We want to find the biaxial strain in the (001) plane at which the volume per atom of HfPtS4 (P2/m) reaches 20.99 Å³, within 0.04 Å³. To answer this, we run optB88-vdW calculations in SIESTA. For this question, results are available only for -0.8, 0, +0.8 and +1.6 %.

The first run, at 0 %, gives 20.52 Å³.
The result is too low. Physics helps with the next choice here: stretching a crystal usually gives it more volume. Following this, we move to +1.6 %, which gives 21.01 Å³.
The result is within the tolerance of the target value, so no further runs are needed. In total the search took two runs.
To hit 20.99 Å³ exactly, interpolation between the runs suggests a setting of about +1.535 %.